The strain along [110] under uniaxial stress required for a chosen volume per atom in Cu2HgGeS4 (I-42m)

The problem is to find the strain along [110] under uniaxial stress at which the volume per atom of Cu2HgGeS4 (I-42m) reaches 19.36 Å³, within 0.01 Å³. Calculations with PBEsol in the unnamed plane-wave code are used to answer it. The admissible settings for a run are -2.25, -1.5, -0.75 and 0 %. No other values can be treated.

Starting at 0 %, we obtain 19.46 Å³. We know from physics that stretching a crystal usually gives it more volume. With the present value too high, the appropriate next setting is -0.75 %, and the calculation there gives 19.41 Å³.

A straight line through the last two runs reaches the target at about -1.50 %. The nearest available setting is -1.5 %, which gives 19.36 Å³. The result is within the tolerance, so the target of 19.36 Å³ is met and no further runs are needed.